### Locating a crystal of a given elastic constant C12 among crystals of three elements

We ask which of 10 crystals of three elements has an elastic constant C12 of 118.2 GPa, within 5.0 GPa, and calculate the elastic constant C12 one candidate at a time with r2SCAN+SOC in the unnamed plane-wave code. The following table collects the volume per atom of the candidates, taken from earlier calculations.

| candidate | volume per atom (Å³) |
|---|---|
| Sr3BiN (Pm-3m) | 28.48 |
| PdMoSi2 (P4/mmm) | 13.90 |
| Cs2SnCl6 (Fm-3m) | 31.99 |
| In4PN3 (P-43m) | 17.82 |
| Sr3BiP (Pm-3m) | 38.25 |
| Ga4PN3 (P-43m) | 13.36 |
| Sr3BiAs (Pm-3m) | 40.25 |
| Na2CdGe (F-43m) | 20.98 |
| Al4PN3 (P-43m) | 12.60 |
| Cs2SnBr6 (Fm-3m) | 36.82 |

Earlier results for crystals of three elements show that those with a larger volume per atom mostly have a lower elastic constant C12. This guides the choice of candidates.

Na2CdGe comes first and gives 25.6 GPa. The result falls short of the target. We therefore pick Al4PN3, whose volume per atom is smaller at 12.60 Å³, and obtain 121.8 GPa. The search therefore ends with this crystal after two runs.